### Biaxial strain in the (0001) plane and the volume per atom of ZrHf4NbN6 (P3m1)

The biaxial strain in the (0001) plane required for ZrHf4NbN6 (P3m1) to have a volume per atom of 11.789 Å³, within a tolerance of 0.040 Å³, is found through a series of PBE calculations in VASP 6.6.1. Calculations are available only at the settings -3, -1.5, 0, +1.5 and +3 %.

The opening run is made at +3 % and gives 11.971 Å³. The value obtained so far is too high. Since stretching a crystal usually gives it more volume, the next run uses +1.5 %, which gives 11.778 Å³. This is within the tolerance, and the search ends after two runs. Interpolation between the runs places a value of exactly 11.789 Å³ at about +1.59 %.